The question was which of 11 yttrium-doped crystals has a substitution energy of 2.233 eV, to within 0.100 eV. I calculated the substitution energy for one candidate at a time with PBE in Quantum ESPRESSO 7.5. The candidates' changes in volume per atom, from calculations done earlier, are set out in this table:

| candidate | crystal structure | defect | change in volume (%) |
|---|---|---|---|
| Sc2GaIn3N6 | P4mm | Y-doped, cell of 48 atoms | 1.249 |
| LaIn3 | Cu3Au type | Y-doped, cell of 32 atoms | -1.087 |
| ZrO2 | P4_2/nmc | Y-doped, cell of 24 atoms | 1.982 |
| Zr3HfO8 | Amm2 | Y-doped, cell of 24 atoms | 1.998 |
| ZrTiO4 | I-4m2 | Y-doped, cell of 30 atoms | 2.076 |
| Sr3Ti2O7 | I4/mmm | Y-doped, cell of 24 atoms | -0.647 |
| ZrNi2 | cubic Laves | Y-doped, cell of 24 atoms | 1.335 |
| SrPd2Ge2 | I4/mmm | Y-doped, cell of 25 atoms | -2.029 |
| Ca2WMoO8 | I-4 | Y-doped, cell of 24 atoms | -2.173 |
| SrTiO3 | P4/mmm | Y-doped, +1% biaxial strain in the (001) plane, cell of 30 atoms | -1.210 |
| ZrHfO4 | P2_1 | Y-doped, cell of 24 atoms | 2.207 |

Among yttrium-doped crystals, a larger change in volume per atom usually goes with a higher substitution energy, at least in earlier results. That steered which candidates I picked. The first candidate was Y-doped Zr3HfO8, with a substitution energy of 2.062 eV. Too low, so I moved to a crystal with a larger change in volume per atom, namely Y-doped ZrHfO4 (2.207 %), which gave 2.261 eV. This crystal fits the target, so no further candidates needed checking.